One at a time, candidates from 12 films that contain selenium are calculated with PBE in GPAW, until one shows an electron affinity of 3.708 eV within 0.040 eV. The calculations start from structures that had already been relaxed with PBEsol. The table below lists the band gap of every candidate, taken from earlier calculations.

| candidate | crystal structure | film | band gap (eV) |
|---|---|---|---|
| ZnCd2SeS2(010) | Imm2 | 12.2 Å | 1.536 |
| Mg3TeSeS(11-20) | P3m1 | 10.6 Å | 2.209 |
| Si3SeO5(110) | – | 11 Å, Se at the surface | 2.740 |
| CdHgSeS(11-20) | R3m | 8.5 Å | 1.084 |
| Zn2TeSe(11-20) | P3m1 | 8.3 Å | 1.992 |
| ZnHgSeS(11-20) | P3m1 | 4.0 Å | 2.305 |
| TeSe2(10-11) | – | 10 Å, Se at the surface | 0.236 |
| PdPtSe4(010) | P2_1/c | 11.8 Å | 0.169 |
| Sc2Ge2Te3Se2(010) | Cm | 8.5 Å | 0.919 |
| GaCuSeS(010) | Cc | 11.5 Å | 1.168 |
| ZnSe(110) | zinc blende | 6.0 Å | 2.042 |
| CdSe(11-20) | wurtzite | 4.3 Å | 2.154 |

Among films that contain selenium, a larger band gap has mostly gone with a smaller electron affinity in earlier results, and the search uses this as a guide.

Starting with PdPtSe4(010), the electron affinity comes out at 4.378 eV. That is too high, so a crystal with a larger band gap comes next: ZnCd2SeS2(010), whose band gap is 1.536 eV. It gives 4.213 eV. Since the value is too high, the search turns to a larger band gap, choosing ZnHgSeS(11-20) (2.305 eV). It gives 3.531 eV. On a straight line through the two latest results, the target corresponds to a band gap near 2.105 eV. Next is CdSe(11-20), the closest of those left at 2.154 eV. It gives 3.704 eV. This crystal is the one that was looked for, so the search ends after four runs.